Using PBEsol in Quantum ESPRESSO, I search for the biaxial strain in the (0001) plane at which the in-plane stress of Co4Si3Ge (R3) equals −3.10 GPa, within 0.60 GPa. I can only run the calculation at the following settings: -1.5, -0.75, +0.75 and +1.5 %.

I start with a run at +0.75 % and obtain 3.03 GPa.

My result is too high at this point. Since more stretching needs more tensile stress, the next setting should be −0.75 %. It gives −3.21 GPa.

With this I have reached −3.10 GPa within the tolerance, after two runs in all.